Volume per atom of Ti2SiGe (C2/m) as a function of biaxial strain in the (001) plane

At which biaxial strain in the (001) plane does the volume per atom of Ti2SiGe (C2/m) reach 15.1 Å³, within 0.1 Å³? We answer this with r2SCAN calculations in VASP. The accessible settings are restricted to -1, 0, +1 and +2 %.

The run at 0 % returns 15.3 Å³.

The result so far is too high. Given that stretching a crystal usually gives it more volume, -1 % is run next and yields 15.1 Å³.

This is within tolerance of the target, and no further runs are needed.